# Choice of pressure for a target density in CdCuS2 (P-4m2)

This entry determines, by PBE calculations in Quantum ESPRESSO, the pressure at which CdCuS2 (P-4m2) attains a density of 4.696 g/cm³ within 0.030 g/cm³. For this question I am restricted to runs at 0, 2, 4 and 6 GPa.

The run at 4 GPa comes first and gives 4.877 g/cm³.

Because pressure raises the density, a value that is too high tells me which side to search. I choose 0 GPa and obtain 4.614 g/cm³.

The linear estimate through the last two points is 1.2 GPa. Taking the nearest available setting, 2 GPa, I obtain 4.762 g/cm³.

The target of 4.696 g/cm³ lies between the results for 0 GPa and 2 GPa, which are neighbouring settings, but neither result is within the tolerance. The closest is 2 GPa, with 4.762 g/cm³. A straight line between the two results reaches the target at about 1.1 GPa.